SrS (rock salt): determination of the thickness of a film with (110) faces required for a specified surface energy

This memo sets out a search for the thickness of a film with (110) faces giving SrS (rock salt) a surface energy of 0.977 J/m² within 0.009 J/m², using revPBE+D3(BJ) calculations in CP2K 2026.2. Calculations can only be run at the following settings: 4.2, 8.5, 12.7 and 16.9 Å.

The initial run was made at 16.9 Å and gave 1.143 J/m². Because the first setting was at the edge of the range and its value was too high, the remaining settings all lie in one direction. 12.7 Å follows and returns 1.139 J/m². The step helped but did not go far enough. The next run, at 4.2 Å, gives 0.972 J/m². That is within tolerance. The required setting is 4.2 Å, giving 0.972 J/m² against a target of 0.977 J/m², found in three runs.